### Which share of C replaced by P brings TaC (rock salt) to the wanted density?

Our target is a density of 13.5 g/cm³ for TaC (rock salt), within 0.2 g/cm³. We vary the share of C replaced by P and calculate each setting with LDA in VASP. We restrict the search to 0, 25, 50, 75 and 100 %, since the setup allows runs at these settings only.

Our first run uses 50 % and returns 12.7 g/cm³. Too low so far. To learn which way to go, we add a run at 25 %, which gives 13.6 g/cm³.

The value is close enough to 13.5 g/cm³, so no further runs follow. An interpolation between the runs puts the exact value of 13.5 g/cm³ at about 27.8 %.